Goal: among 9 crystals that contain mercury, find one whose minimum direct gap is 1.023 eV within 0.030 eV. Method: r2SCAN calculations in GPAW, one candidate after another.

The table below lists the formation energy for each candidate. These values come from earlier calculations.

```
candidate    structure  formation energy (eV/atom)
Li2HgI4            I-4                      −1.097
Cd2HgTe2S         Imm2                      −0.471
MgHgTeSe          Pmm2                      −0.735
Zn2CdHg3Se6       P3m1                      −0.515
HgZnTe2            R3m                      −0.377
Be2Hg2SeS3        P3m1                      −0.550
HgP4          P4_12_12                       0.038
Cu2HgSiTe4       I-42m                      −0.167
HgPbS2             R3m                      −0.387
```

For crystals that contain mercury, earlier results give a useful rule: when the formation energy is higher, the minimum direct gap is mostly smaller. The choice below follows this rule. First, Be2Hg2SeS3 is calculated. The result is a minimum direct gap of 0.821 eV. This is too low, so the next candidate should have a lower formation energy. We take MgHgTeSe, whose formation energy is −0.735 eV/atom. It gives 0.890 eV. Linear estimate from the last two results: formation energy about −1.092 eV/atom. The nearest remaining candidate, Li2HgI4 at −1.097 eV/atom, gives 2.526 eV. The search stops after three runs without a result. According to the results so far and the guiding rule, the formation energy of the wanted crystal should lie between −1.097 eV/atom and −0.735 eV/atom. No candidate left untried lies within this interval. The closest value came from MgHgTeSe: 0.890 eV.